Selecting from crystals that contain gold by maximum atomic spin moment

We search 9 crystals that contain gold for one with a maximum atomic spin moment of 3.65 μB (to within 0.20 μB), calculating candidates one by one with PBE+U in VASP. Earlier calculations give the volume per atom of each candidate, listed below.

| candidate | volume per atom (Å³) |
|---|---|
| Na4NiAuO5 (Cmcm) | 13.48 |
| VAu2O3 (C2/c) | 15.77 |
| EuInAu (Pnma) | 26.46 |
| Mn4Ni3AuO12 (Im-3) | 10.06 |
| FeAuF3 (C2/c) | 14.75 |
| Gd3AuB4 (Immm) | 16.98 |
| Gd3Au6PtB2 (R-3m) | 18.60 |
| NiAuF3 (R-3) | 14.13 |
| VNiAuF6 (P4_2nm) | 13.84 |

Since earlier results for crystals that contain gold mostly pair a larger volume per atom with a larger maximum atomic spin moment, we choose candidates accordingly. We start with VNiAuF6, which gives 1.93 μB. The result is below the target. Next is Gd3AuB4, with a larger volume per atom of 16.98 Å³, giving 6.96 μB. By a linear estimate the target lies at a volume per atom of about 14.91 Å³. FeAuF3 (14.75 Å³) is the nearest candidate left and gives 3.78 μB. That matches the target of 3.65 μB, so this is the crystal sought.